At which biaxial strain in the (010) plane does BiSBr (Pnma) reach a volume per atom of 27.236 Å³, within 0.080 Å³? We answer this with r2SCAN+D4 calculations in VASP. The available settings are -2, -1, 0, +1 and +2 %, and runs are limited to these.

The first run, at +2 %, gives 28.525 Å³.

It is known that stretching a crystal usually gives it more volume. As the current value is too high, the search moves to 0 % and obtains 27.657 Å³.

Drawing a straight line through the last two points puts the target near −1.0 %. We run the closest available setting, −1 %, and get 27.226 Å³.

The target of 27.236 Å³ is thus met within the tolerance after three runs.